Which of 11 crystals that contain phosphorus has a band gap of 1.4 eV, within 0.1 eV? The band gap is calculated with r2SCANh in the unnamed plane-wave code, one candidate at a time. The structures used here were relaxed with PBE in advance.

For all candidates the mean atomic mass is known and listed below.

```
candidate          mean atomic mass (u)
GaAlP2 (Cm)                       39.66
AlIn3Sb2P2 (Amm2)                 84.61
Li2TaPO6 (R-3)                    32.18
Ti2AlPt2P (R3m)                   90.64
Ti2AlPd2P (R3m)                   61.09
Al2AsP (P3m1)                     39.96
Ga2AsP (P3m1)                     61.34
Al5GaAs3P3 (P31m)                 43.53
Al2Ga4As3P3 (Cm)                  54.21
AlIn3As2P2 (Amm2)                 72.90
Ti2AlNi2P (R3m)                   45.18
```

Among crystals that contain phosphorus, those with a higher mean atomic mass have mostly had a smaller band gap in earlier results, and the search uses this.

1. Ga2AsP is calculated first and gives 1.6 eV.
2. Too high. Next is a crystal with a higher mean atomic mass: AlIn3As2P2, at 72.90 u. It gives 1.3 eV.

This meets the target within the tolerance, so the search ends here with this crystal.